## Search over biaxial strain in the (001) plane for a target volume per atom in CaTiO3 (I4/mcm)

At which biaxial strain in the (001) plane does the volume per atom of CaTiO3 (I4/mcm) reach 11.255 Å³, within 0.030 Å³? Calculations with r2SCAN in VASP answer this. Sampling is restricted to -4.5, -3, -1.5 and 0 %, with nothing in between.

Starting at -1.5 % yields 11.021 Å³. It is known that stretching a crystal usually gives it more volume. With the current value too low, that points to 0 %, and the run there gives 11.248 Å³. The target of 11.255 Å³ is met within the tolerance, and the search is complete after two runs.